### Which of the crystals of the CsCl type has the wanted density

Among 16 crystals of the CsCl type, we look for a density of 7.31 g/cm³ within 0.40 g/cm³. Candidates are run one after another, with LDA in VASP 6.6.1.

Each candidate's mean atomic mass is given here:

<table>
<tr><th>candidate</th><th>mean atomic mass (u)</th></tr>
<tr><td>BAs</td><td>42.87</td></tr>
<tr><td>TiNi</td><td>53.28</td></tr>
<tr><td>PbS</td><td>119.63</td></tr>
<tr><td>GaCo</td><td>64.33</td></tr>
<tr><td>PbTe</td><td>167.40</td></tr>
<tr><td>RbGe</td><td>79.05</td></tr>
<tr><td>HfCo</td><td>118.71</td></tr>
<tr><td>CaO</td><td>28.04</td></tr>
<tr><td>LiV</td><td>28.94</td></tr>
<tr><td>PbSe</td><td>143.09</td></tr>
<tr><td>RbAu</td><td>141.22</td></tr>
<tr><td>TiAu</td><td>122.42</td></tr>
<tr><td>TaAl</td><td>103.97</td></tr>
<tr><td>WBi</td><td>196.41</td></tr>
<tr><td>TiFe</td><td>51.86</td></tr>
<tr><td>BeCo</td><td>33.97</td></tr>
</table>

For crystals of the CsCl type, those with a higher mean atomic mass mostly have a higher density. We use this to choose the next candidate.

1. We start with WBi, which gives 16.91 g/cm³.
2. Too high. Next is TiNi, whose mean atomic mass is lower, at 53.28 u. The result is 6.97 g/cm³.

This crystal is the one we were looking for.